**Screening crystals that contain lutetium for a given formation energy**

The task is to pick out, from 12 crystals that contain lutetium, a crystal whose formation energy is -1.133 eV/atom within 0.100 eV/atom. Candidates are run one after another with PBEsol in SIESTA 5.4.2. Table of mean nearest-neighbour distances for the candidates, taken from earlier calculations:

```
candidate     structure  mean nearest-neighbour distance (Å)
LaLuO3           P2_1/m                               2.2380
Lu2CdS4          spinel                               2.5737
LuAl2InO6        P4/mmm                               1.9867
LuYAl2O6           Imm2                               1.9514
LuWO4              Cmmm                               1.9935
LaLuAl2O6          Imm2                               1.9770
Lu2ScGaSe6        P-6m2                               2.6333
BaLu2Zr           P-6m2                               3.2616
Lu2Si2O7           C2/m                               1.7410
Lu2SiGeO7            Cm                               1.7799
LuYO3            P2_1/m                               2.2171
LuTe        zinc blende                               2.8726
```

For crystals that contain lutetium, a larger mean nearest-neighbour distance has mostly gone with a higher formation energy in earlier results. This guides the choice here.

For LaLuO3, taken first, the calculated formation energy is -3.598 eV/atom. Result below target. Next candidate LuTe, whose mean nearest-neighbour distance of 2.8726 Å is larger. It gives -0.606 eV/atom. The last two results, joined by a straight line, meet the target at a mean nearest-neighbour distance of about 2.7608 Å. Of the remaining crystals, Lu2ScGaSe6 (2.6333 Å) is closest. It gives -1.347 eV/atom. Search finished after three runs with no match. On the present results and the search rule, the mean nearest-neighbour distance wanted lies between 2.6333 Å and 2.8726 Å. The untried candidates all fall outside that range. Of those calculated, Lu2ScGaSe6 came closest, at -1.347 eV/atom.